Finding a match in density of states near the Fermi level among films with (010) faces that contain platinum

Among 10 films with (010) faces that contain platinum, I looked for one with a density of states near the Fermi level of 0.66 states/eV per atom, give or take 0.01 states/eV per atom. Each candidate was calculated separately with PBEsol in VASP. From earlier calculations we already know the mean nearest-neighbour distance of every candidate:

\begin{tabular}{lrrr}
\hline
candidate & crystal structure & film & mean nearest-neighbour distance (Å) \\
\hline
PtIrSiGe(010) & P2\_1/m & 5.4 Å & 2.38 \\
NbPt2(010) & Immm & 7.9 Å & 2.73 \\
PdPtSi2(010) & Pmn2\_1 & 16.6 Å & 2.41 \\
CoPtSi2(010) & Pmc2\_1 & 17.7 Å & 2.28 \\
InPt4Sb(010) & C2/m & 5.9 Å & 2.62 \\
Pt2SiGe(010) & P2\_1/m & 7.3 Å & 2.40 \\
Pt2TeS(010) & P2\_1/m & 5.7 Å & 2.37 \\
La2Al6AuPt(010) & Cm & 8.7 Å & 2.64 \\
Ni2PdPtSi4(010) & – & 12 Å, Pt at the surface & 2.32 \\
Pt4Si2GePb(010) & – & 12 Å, Pb at the surface & 2.43 \\
\hline
\end{tabular}

Looking at earlier results for films with (010) faces that contain platinum, those with a larger mean nearest-neighbour distance tend to have a higher density of states near the Fermi level. I used that to pick candidates. Starting with PdPtSi2(010), the calculated density of states near the Fermi level is 0.36 states/eV per atom. That's below the target. Next is NbPt2(010), whose mean nearest-neighbour distance is larger at 2.73 Å, and it gives 0.72 states/eV per atom. The linear estimate from the last two results is a mean nearest-neighbour distance of about 2.68 Å. La2Al6AuPt(010) comes closest among those left, with 2.64 Å, and gives 0.66 states/eV per atom. This crystal fits 0.66 states/eV per atom, which means the search is over after three runs.